### Screening phosphorus vacancies in crystals that contain phosphorus for a target defect formation energy

Which of 11 phosphorus vacancies in crystals that contain phosphorus has a defect formation energy of 2.25 eV, within 0.09 eV? To answer this, the defect formation energy of one candidate after another is calculated with SevenNet-0+D3(BJ) in SevenNet. Earlier calculations provide the maximum shift of a host atom for every candidate. These values are collected in the following table.

```
candidate       crystal structure                                                                                              defect  max. shift of a host atom (Å)
AlGaInP3                       Cm  P vacancy (next to 1 Al, 2 Ga and 1 In), +1.6% biaxial strain in the (100) plane, cell of 35 atoms                           0.78
In2AsP                       P3m1                                                                         P vacancy, cell of 35 atoms                           0.48
Al2GaIn2P5                     Pm                                                          P vacancy (site 8 of 10), cell of 39 atoms                           0.67
Al5As3P2                      R3m                                                           P vacancy (site 1 of 2), cell of 39 atoms                           0.81
GaInAsP                       R3m                                                                         P vacancy, cell of 27 atoms                           0.49
Li2TaPO6                       R3                                                                         P vacancy, cell of 39 atoms                           0.86
Al5GaP6                      C222                                                 P vacancy (next to 3 Al and 1 Ga), cell of 23 atoms                           0.52
Al2Ga4InP7                    R3m                                                           P vacancy (site 1 of 7), cell of 41 atoms                           1.23
AlGaIn2AsP3                  Amm2                                           P vacancy (next to 1 Al, 1 Ga and 2 In), cell of 31 atoms                           0.53
AlGa10InAs2P10                 P1                                                          P vacancy (site 6 of 10), cell of 23 atoms                           0.42
Al2InAsP2                    P3m1                                                 P vacancy (next to 3 Al and 1 In), cell of 23 atoms                           1.19
```

Previous work on phosphorus vacancies in crystals that contain phosphorus indicates that a larger maximum shift of a host atom usually accompanies a higher defect formation energy. This relation helps decide which candidate to try next.

We begin with the P vacancy in AlGa10InAs2P10, for which the calculation gives 1.53 eV.

To raise the value toward the target, we move to a larger maximum shift of a host atom with the P vacancy in In2AsP, whose maximum shift of a host atom is 0.48 Å. Its result is 1.55 eV.

As the result falls short of the target, we turn to a crystal with a larger maximum shift of a host atom, namely the P vacancy in AlGaIn2AsP3 (0.53 Å), which yields 2.31 eV.

This crystal meets the requirement, and the search is complete after three runs.